## Transverse speed of sound as a criterion for choosing among crystals of three elements

Among 11 crystals of three elements, one is sought whose transverse speed of sound equals 1.784 km/s to within 0.090 km/s. Candidates are calculated in turn with MACE-MPA-0, using MACE.

The candidates, together with their known mean atomic mass, are as follows:

| candidate | structure | mean atomic mass (u) |
|---|---|---|
| NbCrN2 | P3m1 | 43.2 |
| ZnHgSe2 | Cm | 106.0 |
| CsErSe4 | P4/nbm | 102.7 |
| TaVP2 | Imm2 | 73.5 |
| V2Cd2O7 | C2/m | 39.9 |
| Hf3Cr2N5 | R-3m | 70.9 |
| Si5Ge4Sn3 | P31m | 65.6 |
| Zr4NbN5 | R-3m | 52.8 |
| Hf5SnN8 | R-3m | 80.2 |
| YTlGe | Cmcm | 122.0 |
| FeCo2Ni | P4/mmm | 58.1 |

The choice follows a trend seen in earlier results for crystals of three elements, in which a higher mean atomic mass mostly goes with a lower transverse speed of sound. The first candidate is NbCrN2, for which the transverse speed of sound comes out as 3.028 km/s. Since the value is too high, Hf5SnN8 is calculated next, its mean atomic mass (80.2 u) being higher. The result is 2.679 km/s. A higher mean atomic mass is called for, as the last value was too high. For ZnHgSe2, with a mean atomic mass of 106.0 u, the calculation gives 1.605 km/s. Drawing a straight line through the last two points, one expects the target at a mean atomic mass of roughly 101.7 u. CsErSe4, with 102.7 u, lies nearest to this and yields 1.743 km/s. Since this result is within the tolerance, the crystal in question is the one looked for.